## Matching a desired volume per atom within a set of crystals that contain zirconium

The task is to find, among 12 crystals that contain zirconium, a crystal whose volume per atom is 17.21 Å³, allowing a deviation of 0.30 Å³. We calculate the candidates one after another with PET-OMAD-S in UPET. The following table lists the known mean atomic mass of each crystal.

```
candidate     structure  mean atomic mass (u)
Zr2Ni            I4/mcm                    80
Cs2Zr2Au2PN3       Fmm2                    92
ZrTi2NbSi4         Pmmm                    49
ZrSnO4         I4_1/amd                    46
SrZrO3             Cmcm                    45
Zr3N4             Fd-3m                    47
ZrTiNb            P-6m2                    77
ZrS             WC type                    62
Zr2Zn            I4/mmm                    83
ZrNb               R-3m                    92
Zr2RuN3           P-3m1                    54
ZrTiO4             Cmmm                    34
```

Among crystals that contain zirconium, a higher mean atomic mass has mostly gone together with a larger volume per atom in earlier results. This helps us decide which candidate to try next.

For the first run we choose ZrTi2NbSi4, and obtain 15.42 Å³. Since the value is too low, the next candidate should have a higher mean atomic mass. We take Zr2RuN3 (54 u) and find 10.87 Å³. Against our expectation, Zr2RuN3 takes us further from the target. Evidently the mean atomic mass does not determine the result on its own. We are below the target, so we look for a higher mean atomic mass. The choice falls on Zr2Zn, with 83 u, which gives 19.67 Å³. A straight line through the last two results places the target at a mean atomic mass of about 75 u. Of the remaining candidates, ZrTiNb comes nearest, with 77 u, and it gives 18.56 Å³. The result lies above the target. We therefore turn to ZrS, which has a lower mean atomic mass of 62 u, and obtain 17.26 Å³. This is the crystal we were looking for, and the search ends here after five runs.